For WMoSi4 (Cmmm), at which biaxial strain in the (100) plane does the minimum optical phonon frequency come to 183.8 cm⁻¹ within 0.8 cm⁻¹? This is settled by LDA calculations in the unnamed plane-wave code. We can run at -3, -1.5, 0, +1.5 and +3 % and at no other settings.

At 0 % the calculation returns 178.9 cm⁻¹. That is too low, and one run does not show which way to go, so a second run is made at +3 %. It gives 164.3 cm⁻¹. Drawing a straight line through the last two points puts the target near -1.0 %. We run the nearest available setting, -1.5 %, and get 181.6 cm⁻¹. The last step went the right way but not far enough, so the next run is at -3 %, further on. It gives 183.5 cm⁻¹. This meets the target of 183.8 cm⁻¹ to within the tolerance, and the search ends.